### Identifying crystals of space group R3 with a target formation energy

The aim is to identify, from 9 crystals of space group R3, a crystal whose formation energy equals -1.334 eV/atom with a tolerance of 0.050 eV/atom. Candidates are calculated one after another with PBEsol in SIESTA 5.4.2.

Earlier calculations provide the volume per atom for every candidate, as summarised in the following table.

```
candidate   volume per atom (Å³)
MnFeRuBiO6                 11.27
Co3PtSi4                   11.53
InSnPS6                    20.29
GaCo4Ge3                   12.06
InCo4Ge3                   12.95
GaCuSn2O6                  11.55
AlCo4Ge3                   11.96
InAu4Sn                    19.75
TiFe3O6                     9.68
```

The choice of candidates is guided by the observation, from earlier results for crystals of space group R3, that a larger volume per atom tends to coincide with a higher formation energy.

The search starts with InCo4Ge3, yielding -0.099 eV/atom. The result is above the target, so TiFe3O6, with a smaller volume per atom of 9.68 Å³, is calculated next and gives -1.872 eV/atom. Joining the two most recent results with a straight line indicates a volume per atom of roughly 10.67 Å³. MnFeRuBiO6, at 11.27 Å³, is the closest remaining choice and returns -1.321 eV/atom. The target is reproduced within the tolerance, and this crystal is accordingly selected.